Among 14 crystals that contain magnesium, one with an elastic constant C44 of 115 GPa, within 4 GPa, is sought. Candidates are calculated one at a time with MACE-MPA-0 in MACE.

Earlier calculations give the formation energy of each candidate, as listed in the table below.

| candidate | formation energy (eV/atom) |
|---|---|
| Mg4SiGeO8 (F-43m) | −2.685 |
| Mg4GeSnO8 (P3m1) | −2.320 |
| La3Mg (Cu3Au type) | −0.024 |
| SrMgCuBi2 (P3m1) | −0.326 |
| Mg2ZnCdTe4 (R3m) | −0.686 |
| MgGa4CdO8 (F-43m) | −2.028 |
| Mg2Co3Cu3C2 (P-4m2) | 0.098 |
| MgHfAl2O6 (P4/mmm) | −2.788 |
| MgScSe2I (I-4m2) | −1.266 |
| KYMgN2 (P-4m2) | −0.615 |
| MgZn4O5 (R3m) | −1.804 |
| MgPbS2 (R-3m) | −0.932 |
| Mg2SeS (P3m1) | −1.334 |
| Mg2NbGeO6 (R3) | −2.444 |

Among crystals that contain magnesium, a higher formation energy has mostly come with a lower elastic constant C44 in earlier results, which guides the selection.

First, La3Mg is calculated, giving 21 GPa. Since the result is too low, Mg2NbGeO6 is taken next, with its lower formation energy of −2.444 eV/atom. It gives 65 GPa. The result is too low, which points to a lower formation energy. The next candidate is therefore MgHfAl2O6, with a formation energy of −2.788 eV/atom, and it gives 117 GPa. With this value inside the tolerance, the search is complete after three runs.